Among 12 crystals that contain iron, one with a density of states near the Fermi level of 0.59 states/eV per atom ± 0.04 states/eV per atom is to be found. PBEsol calculations in Quantum ESPRESSO 7.5 are made for one candidate at a time.

Known values of mean atomic mass for all candidates are given in the following table.

\begin{tabular}{lrr}
\hline
candidate & structure & mean atomic mass (u) \\
\hline
ZnFeO2 & P4/mmm & 38.3 \\
FeNi5Pt2 & P4/mmm & 92.4 \\
FeCo & Cm & 57.4 \\
BaLaFe2O6 & Fm-3m & 48.4 \\
MnFeNiPt & P2/m & 91.1 \\
CdFeTeSe & R3m & 93.7 \\
Fe2NiPt & P2/m & 91.4 \\
KBaFe4As4 & C2/m & 69.9 \\
InFeO3 & P6\_3/mmc & 43.7 \\
Fe4Ni3Pt & I4/mmm & 74.3 \\
FeCo2Pd & I4/mmm & 70.0 \\
Ba2TaFeO6 & P4/mmm & 60.7 \\
\hline
\end{tabular}

The candidates were chosen with the help of a trend seen in earlier results for crystals that contain iron: where the mean atomic mass is higher, the density of states near the Fermi level is mostly higher as well. The search is started with MnFeNiPt. Its density of states near the Fermi level is found to be 1.33 states/eV per atom. Too high a value is found, so the search moves to a lower mean atomic mass. For BaLaFe2O6, with 48.4 u, 0.32 states/eV per atom is obtained. The linear estimate from the last two results is a mean atomic mass of about 59.8 u. The remaining candidate nearest to that is Ba2TaFeO6, at 60.7 u, and it gave 0.23 states/eV per atom. The result for Ba2TaFeO6 moved away from the target, against the rule of thumb, so the mean atomic mass is not all that counts. The search is continued. Since the value is too low, a higher mean atomic mass is looked for. Fe4Ni3Pt (74.3 u) is chosen and gives 0.62 states/eV per atom. Since the result lies within the tolerance of the target, the search among the crystals is ended here, after four runs.